The density of AlInAs2 (P-4m2) depends on the biaxial strain in the (001) plane. The aim is a value of 4.566 g/cm³, within 0.004 g/cm³. The runs use MACE-MPA-0 in MACE. Calculations are available only at 0, +1, +2 and +3 %.

The first run is at 0 %. It gives 4.598 g/cm³. A result that is too high calls for a change of setting. The change is chosen because stretching a crystal usually lowers its density. +2 % is taken next. It yields 4.543 g/cm³. A straight line through the last two runs reaches the target at about +1.2 %. The nearest available setting is +1 %. It gives 4.568 g/cm³. This value is close enough to the target. The search is complete.